For TaNbAsP (Imm2), what strain along [100] under uniaxial stress gives a Fermi velocity of 3.132 ×10⁵ m/s within 0.010 ×10⁵ m/s? Calculations with PW91, done in GPAW, will tell us. Keep in mind that a different method, PBE, was used to relax the crystal structures before these calculations were done. Keep in mind that the search is limited to the settings -1, 0, +1 and +2 %, because runs can only be carried out at these.

The first run, at 0 %, gives 3.294 ×10⁵ m/s.

The value is too high so far. Since one result says nothing about the direction, we try a second setting, +1 %, and obtain 3.208 ×10⁵ m/s.

A straight line through the last two runs reaches the target at about +1.9 %. The nearest available setting is +2 %, which gives 3.139 ×10⁵ m/s.

The value is within the tolerance, which completes the search after three runs.

All runs mentioned so far appear below, listed in the order they were made.

```
strain (%)  mean Fermi velocity (×10⁵ m/s)
0                                    3.294
1                                    3.208
2                                    3.139
```